The question is which of 9 crystals that contain cobalt has a mean nearest-neighbour distance of 2.568 Å, within 0.010 Å. We calculate the mean nearest-neighbour distance one candidate at a time, with PBE in VASP 6.6.1. The table below lists the known mean atomic mass of each candidate.

```
candidate  structure  mean atomic mass (u)
Co2Ru4WMo      P-6m2                100.24
Co2Te3           R-3                100.13
TiCo6Mo        P-6m2                 62.18
CoRu       CsCl type                 80.00
Fe2CoCu         P2/m                 58.54
CoRuH3          Cmcm                 32.61
Co3Sn2S2        R-3m                 68.33
ZrTiCoSi2      I-4m2                 50.84
MnCo2Pt         Pmm2                 91.97
```

In earlier results for crystals that contain cobalt, the mean atomic mass and the mean nearest-neighbour distance mostly rise together: a higher mean atomic mass tends to come with a larger mean nearest-neighbour distance. This informs which candidate we take.

The search begins with TiCo6Mo, whose mean nearest-neighbour distance turns out to be 2.469 Å. We are below the target, so we move to a higher mean atomic mass and take Co3Sn2S2 (68.33 u). The result is 2.312 Å. With Co3Sn2S2, the value went the wrong way despite the rule of thumb. Evidently the mean atomic mass is not the only factor, and the search goes on. Since the value is too low, we pick a candidate with a higher mean atomic mass. That is MnCo2Pt, at 91.97 u, which yields 2.505 Å. A straight line through the last two results puts the target at a mean atomic mass of about 99.69 u. Of the remaining candidates, Co2Te3 comes nearest (100.13 u), and it gives 2.568 Å. With this crystal the target of 2.568 Å is met, and the search ends after four runs.